Tuning the minimum direct gap of GaS (P-6m2) by number of layers

To establish the number of layers that gives GaS (P-6m2) a minimum direct gap of 2.129 eV, within 0.050 eV, a series of PBE+D3(BJ) calculations is run in GPAW 26.7.0. Calculations are available only at 1, 2, 3 and 4 layers.

The first run, at 4 layers, gives 1.777 eV. A value that is too low at the very edge of the range leaves only one direction open. Accordingly, 3 layers is tried next, with a result of 1.910 eV.

The result approached the target without reaching it, so the search continues in the same direction. At 1 layer the value is 2.691 eV. As the target falls between the values obtained at 1 layer and 3 layers, an intermediate run is made at 2 layers. The result is 2.156 eV. This satisfies the tolerance. The search therefore ends, having required four runs in total.